For SnP3 (R-3m), the density should come to 4.03 g/cm³, within 0.01 g/cm³, and the task is to find the strain along [0001] under uniaxial stress that does this. Calculations are made with PET-OMat-S in UPET. Runs are possible only at the following settings: 0, +1.5, +3 and +4.5 %.

First run: at +1.5 %, the value is 4.06 g/cm³.

The value so far is too high. Since stretching a crystal usually lowers its density, the next run moves to +4.5 %, which gives 4.00 g/cm³.

The straight line through the two latest points crosses the target at roughly +3.0 %. At +3 %, the nearest setting, the value is 4.03 g/cm³.

This lies within the tolerance of the target, so the search ends here.